Calculations with optB86b-vdW in VASP are used to find out which biaxial strain in its plane brings the electron affinity of CrBr3 (single layer) to 4.853 eV, to within 0.005 eV. Only a fixed set of settings is available for the runs, namely 0, +0.5, +1 and +1.5 %.

A first run is made at 0 %, and it gives 4.828 eV. Since the first result was too low and it came from the setting at the very end of the range, the search had to move in the only direction left. This led to +1 %, which gave 4.885 eV. Drawing a straight line through the last two results puts the target at about +0.44 %. The closest available setting is +0.5 %, and there the value is 4.851 eV. This result is close enough to the target of 4.853 eV, and the search stops after three runs.